Finding the biaxial strain in its plane that gives MoCl3 (single layer) the wanted electron affinity

Here's a search for the biaxial strain in its plane at which MoCl3 (single layer) has an electron affinity of 4.813 eV (tolerance 0.005 eV). All runs are PBE, done in PySCF. The structures themselves come from an earlier relaxation with PBEsol, not with the method used here. Only 0, +1.2, +2.4 and +3.6 % are available as settings for the runs, so intermediate values can't be checked directly.

The first setting tried is 0 %, which gives 4.716 eV. Since the first run used an extreme setting and its value was too low, the search can only move one way from there. The next run, with +1.2 %, gave 4.744 eV. Drawing a straight line through the last two results puts the target at roughly +4.2 %. The closest available setting, +3.6 %, gives 4.815 eV. This one is inside the tolerance, which ends the search.